## Search over biaxial strain in the (10-10) plane for the mean nearest-neighbour distance of Ta3AlC2 (P6_3/mmc)

At which biaxial strain in the (10-10) plane does Ta3AlC2 (P6_3/mmc) reach a mean nearest-neighbour distance of 2.3054 Å, within 0.0020 Å? Runs with r2SCAN in the unnamed code answer this. The grid of settings is fixed at -2.4, -1.2, 0, +1.2 and +2.4 %, so every run has to use one of these.

Run 1: 0 %, result 2.3014 Å.

As stretching a crystal usually moves its atoms apart, a value that is too low calls for a step toward +1.2 %. That run gives 2.3064 Å.

2.3064 Å at +1.2 % is within tolerance. Search closed after two runs.